### A crystal with a target minimum direct gap from a set of crystals of four elements

Target: a minimum direct gap of 0.89 eV, within 0.10 eV, among 12 crystals of four elements. Each candidate is calculated in turn with PBE in GPAW 26.7.0.

Earlier calculations give the mean nearest-neighbour distance of each candidate, listed below.

```
candidate,mean nearest-neighbour distance (Å)
BaCdFeH6 (F-43m),1.83
Sc2AlBiO6 (R3),2.02
Zr2HfTiSe8 (I-42m),2.58
AlBSbAs (P3m1),2.25
BaCu2PBr (I4mm),2.71
Mg4SiGeO8 (P3m1),1.83
Ca4CSI2 (C2/m),2.77
Cs2Sn2Br3Cl3 (Pmmm),3.08
Al2InAsP2 (Imm2),2.43
Cs2KGaF6 (Fm-3m),2.28
YScAl2O6 (I-42m),1.96
HfTi2Pb3O9 (Pmm2),2.03
```

In crystals of four elements, earlier results link a larger mean nearest-neighbour distance mostly to a smaller minimum direct gap. This trend guides which candidate comes next. The minimum direct gap of Cs2Sn2Br3Cl3, the first candidate, comes out as 0.61 eV. Too low, so we move to a smaller mean nearest-neighbour distance: Ca4CSI2, with 2.77 Å, gives 0.93 eV. This lies within tolerance, so this crystal is the one sought.